The aim here is a formation energy of -0.2676 eV/atom for Nb3Co8 (C2/m), accurate to 0.0080 eV/atom, and the setting to vary is the share of Co replaced by Ni. All runs use PBE in the unnamed code. It is worth stating the constraint explicitly: the only settings available for runs are 0, 37.5, 62.5, 87.5 and 100 %.

The first run, at 100 %, gives -0.2898 eV/atom.
The first run used a setting at one end of the available range, and its value came out too low. Only settings on one side remain, so the next run uses 62.5 %. It gives -0.1972 eV/atom.
From a linear estimate based on the last two runs, the target should lie near 91 %. The run at 87.5 %, as close as the settings allow, gives -0.2698 eV/atom.
The run at 87.5 % gives -0.2698 eV/atom, close enough to -0.2676 eV/atom, and the search ends after three runs.